The target is a density of 6.2 g/cm³, within 0.2 g/cm³. There are 11 crystals that contain zirconium to choose from. Each is calculated in turn with PET-OMat-S in UPET 0.3.1.

The following table lists the candidates with their mean atomic mass, known beforehand.

```
candidate   structure  mean atomic mass (u)
Zr2Nb3N5        P-6m2                 53.12
ZrW2MoN4         P3m1                 76.36
Sr2ZrCrO6      P4/mmm                 41.45
ZrNb2          I4/mmm                 92.35
ZrHfPb2O6        I4mm                 78.01
ZrAg3B2        P6/mmm                 72.74
ZrTiV2O8         C222                 30.75
Zr2HfVO8        I-42m                 44.99
ZrHfNbN3         P3m1                 67.44
ZrTi2MoSi4         Pm                 49.41
ZrSe        NiAs type                 85.10
```

For crystals that contain zirconium, earlier results link the mean atomic mass and the density. A higher mean atomic mass mostly means a higher density. The choice of candidates follows this rule. The first candidate is Zr2Nb3N5. Its density comes out at 7.6 g/cm³. Since the value is too high, we move to a lower mean atomic mass. The candidate is Sr2ZrCrO6 (41.45 u), which gives 5.2 g/cm³. A straight line through the last two results puts the target at a mean atomic mass of about 46.31 u. Of the candidates left, Zr2HfVO8 comes nearest, with 44.99 u. It gives 6.6 g/cm³. The screening stops here with no hit. By the guiding rule and the data so far, the mean atomic mass of the wanted crystal should lie between 41.45 u and 44.99 u. Among the untried candidates, none has a mean atomic mass in this window. The closest value came from Zr2HfVO8: 6.6 g/cm³.